## Target minimum direct gap of LiPN2 (I-42d) via control of pressure

Target: minimum direct gap of LiPN2 (I-42d) equal to 5.10 eV, tolerance 0.01 eV. Variable: pressure. Method: r2SCAN. Program: VASP. Runs are available only at the following settings: 0, 5, 10, 15 and 20 GPa.

First run: setting 0 GPa, result 5.26 eV.

The first run used a setting at one end of the available range and gave a value above the target. Only settings on one side remain. The next run uses 10 GPa and gives 5.10 eV.

The tolerance is met. No further runs are made.